Using MACE-MPA-0 in MACE 0.3.16, the shear modulus is calculated for one candidate after another, in order to find which of 11 crystals that contain indium reaches 51 GPa within 2 GPa.

Earlier calculations give the following values of formation energy for the candidates.

| candidate | structure | formation energy (eV/atom) |
|---|---|---|
| In4Sb3P | P-43m | −0.1281 |
| AlGa3In2Sb6 | P31m | −0.1479 |
| MgZnAl3InO8 | Cm | −2.5803 |
| ScInBi2O6 | R-3 | −1.9978 |
| ScAlGa4In2O12 | P1 | −2.1943 |
| In7Sb3P4 | R3m | −0.1345 |
| Zn2InPN4 | I-4 | −0.2842 |
| In2CuGeO6 | P-6m2 | −1.3929 |
| Sc3InO6 | Cm | −3.1364 |
| LaGaInPd | Cmmm | −0.7199 |
| In4SbP3 | P-43m | −0.1664 |

The choice is guided by earlier results for crystals that contain indium: where the formation energy is higher, the shear modulus mostly takes a smaller value.

1. The first candidate is In4Sb3P, whose shear modulus comes out as 18 GPa.
2. The value is too low. Taking ScInBi2O6 next, whose formation energy is −1.9978 eV/atom and thus lower, gives 51 GPa.

The target is reached with ScInBi2O6, whose result is 51 GPa. This required two runs.